The target is a mean nearest-neighbour distance of 2.5261 Å ± 0.0020 Å for CoCuAu (P3m1). The pressure is varied, and each setting is evaluated with PBEsol in SIESTA. Only the settings 0, 2.5, 5, 7.5 and 10 GPa can be used for the runs.

An initial calculation at 0 GPa resulted in 2.5489 Å.
It is known that pressure usually brings the atoms closer together. Because the current value is too high, 2.5 GPa was chosen next, and it yielded 2.5384 Å.
Joining the last two results by a straight line puts the target at roughly 5.4 GPa. At 5 GPa, the nearest available setting, the result was 2.5266 Å.
This lies within the tolerance, and the search was completed.

All runs described above are listed in the following table in the order in which they were carried out.

```
pressure (GPa)  mean nearest-neighbour distance (Å)
0                                            2.5489
2.5                                          2.5384
5                                            2.5266
```